For TiAl6Ni (C2/m), the pressure giving a lattice parameter a of 8.7904 Å within 0.0100 Å is located with r2SCAN calculations in VASP. Results can be obtained at 0, 2.5, 5 and 10 GPa and at no intermediate or additional settings.

At 0 GPa, a value of 9.0365 Å is obtained. It is known that pressure usually shortens the lattice parameters. With the current value too high, 2.5 GPa was therefore chosen next, and 8.9698 Å was obtained. The linear estimate based on the last two runs is 9.2 GPa. Taking the nearest available setting, 10 GPa, yields 8.7972 Å. This is within the tolerance, and the search ends.